# Pressure as a means of setting the basal-plane product of resistivity and mean free path of Be (hcp)

Using GPAW with PBEsol, we determine the pressure at which the basal-plane product of resistivity and mean free path of Be (hcp) comes to 16.599 ×10⁻¹⁶ Ω m², allowing a tolerance of 0.050 ×10⁻¹⁶ Ω m². Runs are limited to 0, 4, 8, 12 and 16 GPa, and no intermediate settings are available.

We begin at 8 GPa, which gives 16.830 ×10⁻¹⁶ Ω m².
As the result is too high and the direction of change is not yet known, a second calculation follows at 12 GPa. It yields 16.612 ×10⁻¹⁶ Ω m².
The deviation from the target is now within the tolerance. In all, two runs were made.